There are 13 films with (10-10) faces to choose from. The target is a maximum atomic spin moment of 1.87 μB, with a tolerance of 0.10 μB. The candidates are calculated one after another with PBEsol in GPAW 26.7.0. The table below lists the density of states near the Fermi level of each candidate. These values come from earlier calculations.

```
candidate,crystal structure,film,DOS within 0.2 eV of the Fermi level (states/eV per atom)
Cr3NiSb4(10-10),P-3m1,10.3 Å,0.61
MnCrTe2(10-10),P-3m1,14.2 Å,0.57
CrFeSb2(10-10),P-3m1,10.2 Å,0.93
V3P2S(10-10),–,"8 Å, S at the surface",0.98
Fe3Se2S(10-10),–,"10 Å, S at the surface",1.16
CrTe(10-10),–,"10 Å, Te at the surface",0.59
MnInCu4(10-10),P6_3mc,4.2 Å,0.54
Zr3Ti(10-10),–,"11 Å, Ti at the surface",1.55
NiPd(10-10),R-3m,3.8 Å,1.75
MnSb(10-10),–,"10 Å, Sb at the surface",0.68
CrPtSb2(10-10),P-3m1,7.1 Å,0.48
CoRh(10-10),NiAs type,9.1 Å,1.39
FeGe(10-10),P6/mmm,9.9 Å,0.66
```

Among films with (10-10) faces, a higher density of states near the Fermi level mostly goes with a smaller maximum atomic spin moment. This is known from earlier results. It helps us choose the next candidate.

The first candidate is MnSb(10-10). Its maximum atomic spin moment comes out as 3.08 μB. The value lies above the target. A crystal with a higher density of states near the Fermi level is therefore next. This is Fe3Se2S(10-10), at 1.16 states/eV per atom. The result is 2.29 μB. Following a linear estimate, the target should lie at a density of states near the Fermi level of about 1.42 states/eV per atom. No remaining crystal is closer to this than CoRh(10-10), at 1.39 states/eV per atom. Its result is 1.84 μB. The result lies within the tolerance. This crystal is the answer, found after three runs.